Using PBEsol in the unnamed plane-wave code, we go through 17 bismuth-doped crystals one at a time, looking for a maximum gap near the Fermi level of 3.90 eV within 0.10 eV. From earlier calculations we already know the distance to the site's neighbours of each candidate:

```
candidate    crystal structure                             defect  mean distance to neighbours (Å)
GaN                zinc blende         Bi-doped, cell of 54 atoms                            2.249
SrSc2O4                   Cmcm         Bi-doped, cell of 42 atoms                            2.332
Sr3GeO5                  P-43m         Bi-doped, cell of 36 atoms                            2.093
Ga3Te2Se                     –  Bi-doped, sheet, cell of 36 atoms                            2.760
CsMnSb                  P4/nmm         Bi-doped, cell of 24 atoms                            2.800
TiO2                  I4_1/amd         Bi-doped, cell of 30 atoms                            2.157
Se3S                    P3_121         Bi-doped, cell of 36 atoms                            2.760
Al3In4Sb7                   Cm         Bi-doped, cell of 42 atoms                            2.857
Y2CdS4                  spinel         Bi-doped, cell of 28 atoms                            2.670
Ga5As3P2                   R3m         Bi-doped, cell of 40 atoms                            2.606
BaSc2Se4O12                P-1         Bi-doped, cell of 38 atoms                            2.051
SiGe                        Cm         Bi-doped, cell of 36 atoms                            2.697
Ga2Se3                  I4_1md         Bi-doped, cell of 40 atoms                            2.717
Sr2HfTiO6                 I4/m         Bi-doped, cell of 40 atoms                            2.172
Cd3Hg3Te5S                  Cm         Bi-doped, cell of 36 atoms                            2.964
MgSiO3                    C2/c         Bi-doped, cell of 40 atoms                            2.095
ZrHfTiGeO8                 I-4         Bi-doped, cell of 48 atoms                            2.311
```

Earlier results give a guide for bismuth-doped crystals: when the distance to the site's neighbours is larger, the maximum gap near the Fermi level is mostly smaller.

1. We begin with Bi-doped TiO2, which gives 1.24 eV.
2. Since the result is below the target, we pick Bi-doped BaSc2Se4O12, with a smaller distance to the site's neighbours of 2.051 Å. Result: 3.85 eV.

Close enough to 3.90 eV. This crystal is the one we were after.